We look for the biaxial strain in the (110) plane at which Ba2ZrPbO6 (P4/mmm) has a strain normal to the plane of -0.272 %, within 0.060 %. The runs use PBE in GPAW 26.7.0. The available settings are -1, -0.5, +0.5 and +1 %. No other settings can be run.

At +1 %, the first run gives -0.590 %. The current value is too low, and a crystal that is stretched in a plane usually gets thinner across it. We therefore try +0.5 % and get -0.300 %. This is within the tolerance, so the search ends.